To establish the share of As replaced by Bi that gives LiMgAs (half-Heusler) a transverse speed of sound of 3.494 km/s, within 0.070 km/s, a series of PBEsol calculations is run in VASP. Calculations are available only at 0, 25, 50, 75 and 100 %.

A first calculation at 25 % yields 2.964 km/s. The value is too low, and one run alone does not indicate the direction of change. A second run at 50 % is therefore made, giving 2.594 km/s. As the last step increased the deviation from the target, the direction is reversed. The calculation at 0 % yields 3.515 km/s. This satisfies the tolerance. The search therefore ends, having required three runs in total.